We determine the share of Re replaced by W at which ReO3 (ReO3 type) attains a density of 7.08 g/cm³ to within 0.03 g/cm³, using MACE-MPA-0 in MACE 0.3.16. No setting other than 0, 33.3, 66.7 and 100 % can be sampled.

Starting from 100 %, the calculation gives 6.69 g/cm³. The opening run at the edge of the range produced a value that is too low. With one side excluded, the search continues at 33.3 %, which yields 6.99 g/cm³. A linear estimate from the last two points places the target near 13 %. We run the closest setting, 0 %, and obtain 7.14 g/cm³. Between the neighbouring settings 0 % and 33.3 %, the results enclose the target of 7.08 g/cm³ without either falling inside the tolerance. The best available value is 7.14 g/cm³, obtained with 0 %. Interpolating linearly, the target would be reached at about 13 %.